# Finding the biaxial strain in the (11-20) plane that gives BN (wurtzite) a chosen phonon-limited electron mobility at 300 K

To find the biaxial strain in the (11-20) plane at which BN (wurtzite) has a phonon-limited electron mobility at 300 K of 2122 cm²/(V s) within 90 cm²/(V s), runs at several settings are calculated with PBEsol in Quantum ESPRESSO. For the mobility, the bands were fitted to HSE06 in VASP, and the electron–phonon couplings come from a GGA in Quantum ESPRESSO. Calculations are available only at -1.6, -0.8, 0, +0.8 and +1.6 %.

The first run, at 0 %, gives 2474 cm²/(V s). As the value exceeds the target and the direction is not yet known, the next run is at -1.6 %. It gives 3530 cm²/(V s).

On a straight line through the last two runs, the target falls at roughly +0.53 %. The next run is therefore at +0.8 %, which gives 2106 cm²/(V s). The result is within the tolerance, and with that the search is complete after three runs.

All the runs described above are collected in the following table, in the order they were carried out.

| strain (%) | electron mobility at 300 K (cm²/(V s)) |
|---|---|
| 0 | 2474 |
| -1.6 | 3530 |
| 0.8 | 2106 |